**A search of crystals that contain aluminium for a given minimum direct gap**

The task is to find, among 8 crystals that contain aluminium, one with a minimum direct gap of 1.03 eV ± 0.09 eV. Candidates are calculated one after another with LAK in VASP. All calculations start from structures that were relaxed earlier with PBEsol. The table gives the known mean atomic mass of all candidates.

```
candidate,structure,mean atomic mass (u)
AlGa2N3,Imm2,35
YAl5N6,P2/m,26
Sc3AlGa2N6,Cm,32
Al2SnPbO6,R32,48
AlGa4Sb5,I-4,91
Y6ScAlN8,P2/m,45
YSc2AlN4,Pm,33
GaAlP2,P3m1,40
```

The choice of candidates is guided by a trend seen in earlier results for crystals that contain aluminium: where the mean atomic mass is higher, the minimum direct gap is mostly smaller. The first run is for YAl5N6 and gives 2.67 eV. The value is too high, so the search turns to a higher mean atomic mass: Al2SnPbO6, at 48 u, gives 1.37 eV. Because the last result exceeds the target, AlGa4Sb5 is taken next for its higher mean atomic mass of 91 u. Its result is 1.03 eV. With this the search is complete. This crystal meets the target of 1.03 eV within the tolerance.